### Reaching a target density in Cr3P (I-42m) by varying the biaxial strain in the (110) plane

Goal: a density of 7.033 g/cm³ for Cr3P (I-42m), within 0.010 g/cm³, by choosing the biaxial strain in the (110) plane. Method: PBE, run in VASP. Runs are available only at -3, -2, -1 and 0 %.

The search starts at -2 %, which gives 6.941 g/cm³. At this point the value is too low. A known fact helps here: stretching a crystal usually lowers its density. It points the search toward -3 %. The value for -3 % is 7.026 g/cm³. The result is close enough to 7.033 g/cm³. The search is complete after two runs.